For Mo2Te2SeS (P3m1), which biaxial strain in the (0001) plane brings the mean nearest-neighbour distance to 2.5863 Å, within 0.0010 Å? We calculate it with PBE+D3(BJ), using GPAW. Any run has to use one of -1.5, -0.75, 0, +0.75 and +1.5 %. Settings in between are not available.

We start at 0 % and get 2.5819 Å.

The value so far is too low. Since stretching a crystal usually moves its atoms apart, the next setting to try is +0.75 %, and it gives 2.5868 Å.

The result matches 2.5863 Å within the tolerance, which ends the search after two runs.